The task is to find, among 14 crystals of four elements, one with a Debye temperature of 207 K within 10 K. The Debye temperature is calculated with SevenNet-l3i5 in SevenNet 0.13.0, candidate by candidate.

Earlier calculations have already provided the mean nearest-neighbour distance of every candidate:

\begin{tabular}{lrr}
\hline
candidate & structure & mean nearest-neighbour distance (Å) \\
\hline
Mg4HfSnO8 & P2/m & 2.055 \\
CoNi2AuSi4 & Pm & 2.302 \\
AlGa2InO6 & Pm & 1.905 \\
Al2In3Sb3As2 & Imm2 & 2.687 \\
Ga3In3Te5Se & Pm & 2.949 \\
Ba2TiPbO6 & Fm-3m & 2.205 \\
LaTiAsO6 & P312 & 1.943 \\
Ba2ScHfO6 & Fm-3m & 2.270 \\
LaYNb2O8 & C2 & 1.988 \\
VCr4CuS8 & F-43m & 2.317 \\
NaLiY2S4 & Cm & 2.686 \\
Al2GaIn2P5 & R3m & 2.411 \\
TaMoSiC & R3m & 2.287 \\
ZnCdHg2S4 & Amm2 & 2.473 \\
\hline
\end{tabular}

For crystals of four elements, earlier results link a larger mean nearest-neighbour distance mostly to a lower Debye temperature. The next candidate is chosen accordingly. We start with LaTiAsO6. Its Debye temperature comes out as 458 K. Above target. The next candidate, NaLiY2S4, has a larger mean nearest-neighbour distance of 2.686 Å and gives 341 K. Since the value is too high, we pick Ga3In3Te5Se, whose mean nearest-neighbour distance is larger at 2.949 Å. The result is 189 K. Too low. We move to a smaller mean nearest-neighbour distance and take Al2In3Sb3As2 (2.687 Å), which gives 202 K. The target of 207 K is met, and the search ends with this crystal.